### Target band gap: a search across crystals that contain gallium

I looked for a crystal among 10 crystals that contain gallium with a band gap of 2.61 eV, within 0.06 eV, calculating the band gap for one candidate at a time with MS2 in VASP 6.6.1. Before these calculations, I relaxed all structures with LDA.

Each candidate's mean atomic mass is known in advance, as shown in the table below.

| candidate | structure | mean atomic mass (u) |
|---|---|---|
| GaInNi4 | P-6m2 | 69.9 |
| Ga2CdAs2 | Cmmm | 80.3 |
| Ga5As3P2 | I-4m2 | 63.5 |
| GaInAs2 | P3m1 | 83.6 |
| AlGa3In2Sb6 | Pm | 99.7 |
| GaInPt4 | P-6m2 | 160.8 |
| Ga2HgAs2 | Cmmm | 98.0 |
| Ga5Sb2As3 | I-4m2 | 81.7 |
| Ga3In2Sb2As3 | R3m | 90.7 |
| Sc2GaInO6 | P-3m1 | 37.0 |

To choose among the candidates, I relied on earlier results for crystals that contain gallium: in these, the band gap is mostly smaller where the mean atomic mass is higher. For the first candidate, AlGa3In2Sb6, the calculation gives 0.34 eV. To raise the result, I turned to Sc2GaInO6, which has a lower mean atomic mass of 37.0 u. Its result is 2.59 eV. With this result, the crystal meets the target value 2.61 eV, and no further candidates were needed.